**Finding the biaxial strain in the (0001) plane that gives EuZn2SeC (P3m1) a chosen density**

Which biaxial strain in the (0001) plane gives EuZn2SeC (P3m1) a density of 6.98 g/cm³ within 0.01 g/cm³? Runs with PBE in VASP answer this. Only the settings -3, -2, -1 and 0 % are available for runs.

The first run, at 0 %, gives 6.80 g/cm³.

The value so far is too low. Since stretching a crystal usually lowers its density, the next setting is -1 %, which gives 6.89 g/cm³.

A straight line through the last two results points to about -2.0 %. The nearest setting, -2 %, gives 6.98 g/cm³.

That matches 6.98 g/cm³ within tolerance, and the search stops here, after three runs.